**Worked problem: a target band gap among crystals that contain carbon**

Question: which of the 8 crystals that contain carbon reaches a band gap of 2.2 eV, within 0.2 eV? It is answered by calculating one candidate at a time with G0W0@PBE in VASP. The crystal structures were relaxed beforehand with another method, PBE.

The mean atomic mass of each candidate is already known:

| candidate | mean atomic mass (u) |
|---|---|
| HfSi5C6 (P3m1) | 33 |
| ZrCdSeC (P3m1) | 74 |
| BaCO3 (R3m) | 39 |
| Si3Sn2C5 (P3m1) | 38 |
| Si5GeC6 (P31m) | 24 |
| SiSn3C4 (P-43m) | 54 |
| KSrCO3F (P-6m2) | 29 |
| KCaCO3F (P-6m2) | 23 |

Guide for the choice: in earlier results for crystals that contain carbon, the band gap is mostly smaller where the mean atomic mass is higher.

For Si5GeC6, the first candidate, the calculation gives 3.2 eV. To bring the value down, KSrCO3F is taken next, since its mean atomic mass is higher (29 u). The result is 6.7 eV. Contrary to expectation, the value for KSrCO3F lies further from the target. Clearly more than mean atomic mass matters, so the search goes on. Since the value is too high, the search moves to a higher mean atomic mass. The choice is ZrCdSeC (74 u), which gives 1.4 eV. To bring the value up, SiSn3C4 is taken next, since its mean atomic mass is lower (54 u). The result is 2.2 eV. This is the crystal that was looked for, so the search ends here.